Among 12 crystals that contain aluminium, the aim was to find one with a minimum direct gap of 1.501 eV within 0.100 eV. The minimum direct gap was calculated for one candidate at a time with PBEsol in VASP 6.6.1. The volume per atom of each candidate, known from earlier calculations, is listed below.

```
candidate,volume per atom (Å³)
AlGaIn2P4 (I-4),22.6
LiAlGeO4 (I-4),12.2
Sr2AlBiO6 (Fm-3m),12.5
Ba2NbAlO6 (P4/mmm),12.8
YAl2InN4 (P3m1),13.4
ScAlO3 (I4/mcm),9.3
Al6SbAs5 (P31m),23.9
AlGa2N3 (C2/c),9.0
MgAlGa3CdSe8 (R3m),22.9
Y3Sc2AlN6 (Cm),12.4
GaAlSb2 (I-42d),29.0
SrZrAl2O6 (I-42m),10.1
```

Earlier results for crystals that contain aluminium showed that those with a larger volume per atom mostly had a smaller minimum direct gap. This guided the choice of candidates.

For Ba2NbAlO6, the first crystal calculated, the result was 0.749 eV.

The next candidate, AlGa2N3, was chosen for its smaller volume per atom of 9.0 Å³, because the previous value was too low. It gave 1.450 eV.

With this result, the crystal that was looked for had been found.